For Cd4Te3Se (Amm2), the share of Te replaced by S is sought that brings the longitudinal speed of sound to 3.3 km/s, within 0.1 km/s, using r2SCAN calculations in VASP 6.6.1. Only the settings 0, 33.3, 66.7 and 100 % can be computed.

At 66.7 %, the first run yields 3.7 km/s. One run cannot show the direction for a value above the target. A run at 100 % is added and gives 4.0 km/s. By a linear estimate the target lies at about 22 %. The run at 33.3 %, the nearest setting, gives 3.5 km/s. The linear estimate from the last two runs is about 7 %. The closest setting available is 0 %, which gives 3.3 km/s. The value falls within the tolerance, and no further runs are needed.